Using PBEsol in VASP, we search for the pressure that gives HfMoN2 (P-6m2) a Fermi velocity of 2.64 ×10⁵ m/s, within a tolerance of 0.01 ×10⁵ m/s. Keep in mind that the runs are limited to 0, 5, 10 and 15 GPa.

Our first calculation is at 0 GPa, and it gives 2.42 ×10⁵ m/s. We started at the edge of the range and landed too low. From here the search can only go one way, so we try 10 GPa. This gives 2.57 ×10⁵ m/s. A straight line through the last two runs reaches the target at about 14.7 GPa. The nearest available setting is 15 GPa, and it gives 2.64 ×10⁵ m/s. That meets the target: at 15 GPa, the value is 2.64 ×10⁵ m/s, after three runs in total.